### Finding the strain along [0001] under uniaxial stress that gives CrIn2O6 (P-31m) a chosen maximum zone-centre phonon frequency without LO shift

For CrIn2O6 (P-31m), we want to find the strain along [0001] under uniaxial stress at which the maximum zone-centre phonon frequency without LO shift comes to 749 cm⁻¹, within 1 cm⁻¹. We answer this with calculations using PBEsol in VASP 6.6.1. To answer this, we work with a short list of settings: -3, -1.5, 0, +1.5 and +3 %. No other settings can be used for the runs.

To start, we run the calculation at 0 %. It gives 736 cm⁻¹. This is too low. From one run alone we cannot tell which way to move, so a second run is made at +3 %. It gives 725 cm⁻¹. A linear estimate from the last two runs puts the target at about -3.5 %. The nearest setting we can use is -3 %, which gives 749 cm⁻¹. That result lies within the tolerance, and we can stop here. The search took three runs.